### Required pressure for a target Drude plasma energy in LuH2 (fluorite)

We need the pressure that brings the Drude plasma energy of LuH2 (fluorite) to 5.232 eV, within 0.009 eV. Runs are made with PBEsol in the unnamed code. Results can be obtained only for 0, 2, 4 and 8 GPa.

Start at 8 GPa. Result: 5.317 eV. Run one was made at an extreme setting and came out too high. That leaves settings on one side only. 2 GPa is next, with a result of 5.184 eV.

The last two points, joined by a straight line, hit the target near 4.2 GPa. Next run: 4 GPa. Result: 5.231 eV. This falls within the tolerance, and the search is done.

For reference, each run is listed below in sequence.

| pressure (GPa) | Drude plasma energy (eV) |
|---|---|
| 8 | 5.317 |
| 2 | 5.184 |
| 4 | 5.231 |